For ZnTe (zinc blende), the biaxial strain in the (111) plane is varied until the volume per atom comes to 27.697 Å³ within 0.020 Å³. Method: bond-order, program: LAMMPS 22 Jul 2025. Calculations can be carried out at -0.5, 0, +0.5 and +1 % and at no other settings.

A first run at 0 % gives 27.389 Å³. Because stretching a crystal usually gives it more volume, and the value obtained so far is too low, the search was moved to +0.5 %. This run gave 27.544 Å³.

A straight line through the last two runs reaches the target at about +0.99 %. The nearest available setting, +1 %, gives 27.700 Å³. This is within the tolerance, and the search ends.